Matching a target longitudinal speed of sound within crystals of space group Fm-3m that contain nitrogen

Which of 11 crystals of space group Fm-3m that contain nitrogen comes to a longitudinal speed of sound of 5.28 km/s, give or take 0.09 km/s? To find out, MACE-MPA-0 calculations in MACE are run for one candidate at a time.

For each candidate the mean nearest-neighbour distance is already known from earlier calculations, and these values are collected in the following table.

```
candidate,mean nearest-neighbour distance (Å)
TiVCo6N2,2.02
Mg2Sc6N,2.46
Sc7ZrN8,2.26
Ni8CN,2.01
Cr6Cu2CN,2.05
Ca6AuSiN2,2.62
Mn8CN,2.02
Ca6Sb2AsN,2.69
Fe8CN,2.04
Co8CN,1.99
Ca6SiBiN2,2.66
```

Earlier results for crystals of space group Fm-3m that contain nitrogen point to a tendency for the longitudinal speed of sound to be lower when the mean nearest-neighbour distance is larger, and the search makes use of this.

Starting with Co8CN, the calculation gives 6.46 km/s. Since the result lies above the target, the next candidate should have a larger mean nearest-neighbour distance. The crystal Sc7ZrN8, with 2.26 Å, gives 9.57 km/s. The result for Sc7ZrN8 moved away from the target, against the rule of thumb, so the mean nearest-neighbour distance is clearly not all that counts. The search continues nonetheless. To bring the result down, a crystal with a larger mean nearest-neighbour distance is needed, and Ca6Sb2AsN, with a mean nearest-neighbour distance of 2.69 Å, gives 4.95 km/s. A linear estimate through the previous two points places the target at a mean nearest-neighbour distance near 2.66 Å. Of the untried candidates, Ca6SiBiN2 with 2.66 Å lies closest and comes out at 5.07 km/s. To bring the result up, a crystal with a smaller mean nearest-neighbour distance is needed, and Ca6AuSiN2, with a mean nearest-neighbour distance of 2.62 Å, gives 5.29 km/s. The result lies within the allowed deviation from the target, and this crystal ends the search.